For MoSeS (single layer), we looked for the biaxial strain in its plane at which the mean nearest-neighbour distance was 2.455 Å, give or take 0.001 Å. We ran PBE in CP2K at one setting after another. We could only run calculations at -1, 0, +1 and +2 %, so we limited the search to these settings.

At 0 %, the first calculation gave 2.463 Å.

At this point the value was too high. We knew that stretching a crystal usually moves its atoms apart, so we chose -1 % as the next setting, on the side that this pointed to. It gave 2.456 Å. This was within the tolerance, so the search stopped here.